Calculations with MACE-MPA-0 in MACE 0.3.16 are used to find the biaxial strain in the (0001) plane that gives NbN (WC type) a maximum zone-centre phonon frequency without LO shift of 574.5 cm⁻¹, with a tolerance of 2.0 cm⁻¹. Runs are available at -2.4, -1.6, -0.8 and 0 % and at no intermediate or further settings.

Starting at 0 %, the calculated value is 547.1 cm⁻¹. The first run used a setting at one end of the available range, and the result was too low. Only settings on one side are therefore left, and -0.8 % was run next. It gave 562.1 cm⁻¹. A linear estimate from the last two results gives about -1.46 %. The closest setting that can be used is -1.6 %, and it gives 575.8 cm⁻¹. Since this is close enough to 574.5 cm⁻¹, the search is complete.